Locating the biaxial strain in the (010) plane that gives ZnCdSeS (Cm) a chosen volume per atom

The aim is to find the biaxial strain in the (010) plane at which the volume per atom of ZnCdSeS (Cm) reaches 24.72 Å³, to within 0.08 Å³. Calculations with PBE in VASP are used for this. Runs can be performed only at -3, -1.5, 0, +1.5 and +3 %.

At +3 %, the first result is 25.64 Å³.

0 % is chosen next because the value is too high and stretching a crystal usually gives it more volume. It gives 24.78 Å³. That meets the target of 24.72 Å³ within the tolerance, and the search stops after two runs.